**Setting the volume per atom of SiGe3 (P-4m2) through the choice of strain along [001] under uniaxial stress**

We want the strain along [001] under uniaxial stress at which SiGe3 (P-4m2) has a volume per atom of 22.476 Å³, to within 0.020 Å³. The runs use PBEsol in Quantum ESPRESSO 7.5. The available settings are 0, +1.5, +3 and +4.5 %. There are no runs at any other setting.

At 0 %, the result is 21.997 Å³. Current value: too low. The physics says that stretching a crystal usually gives it more volume, so the next setting is +3 %, and it yields 22.311 Å³.

A straight line through the last two runs reaches the target at about +4.6 %. The nearest available setting is +4.5 %, which gives 22.482 Å³. That is close enough to 22.476 Å³, within the tolerance, so the search ends after three runs.